Calculations with PBEsol, done in the unnamed code, are used to find the share of In replaced by Al at which the formation energy of In4Sb3As (P-43m) comes to −0.174 eV/atom, within a tolerance of 0.004 eV/atom. For reference, the available settings are 0, 25, 50, 75 and 100 %, and no others.

The search starts at 50 %, with a result of −0.124 eV/atom. The value is above the target, and a single run cannot tell the direction, so we try 75 % next. The result is −0.149 eV/atom. A linear estimate based on the two most recent runs points to about 100 %. Running at the nearest setting, 100 %, gives −0.177 eV/atom. The result meets the target within the tolerance, which ends the search after three runs.

The following table gathers these runs in the sequence in which they were performed.

\begin{tabular}{lr}
\hline
share replaced (\%) & formation energy (eV/atom) \\
\hline
50 & -0.124 \\
75 & -0.149 \\
100 & -0.177 \\
\hline
\end{tabular}